Which share of S replaced by Se gives BiSCl (Pnma) a density of 5.949 g/cm³, within 0.020 g/cm³? To find out, we ran rev-vdW-DF2 calculations in VASP at several settings. The available settings for this search are 0, 25, 50, 75 and 100 %, so the answer has to be taken from these alone.

A first calculation at 75 % gives a value of 6.248 g/cm³. The first value is too high. A run at 50 % is needed to establish the direction, and it gives 6.103 g/cm³. A straight line through the last two runs reaches the target at about 23 %. The nearest available setting is 25 %, which gives 6.049 g/cm³. Going further in the same direction, to 0 %, gives 5.956 g/cm³. Since this matches the target of 5.949 g/cm³ within the tolerance, no further runs are needed.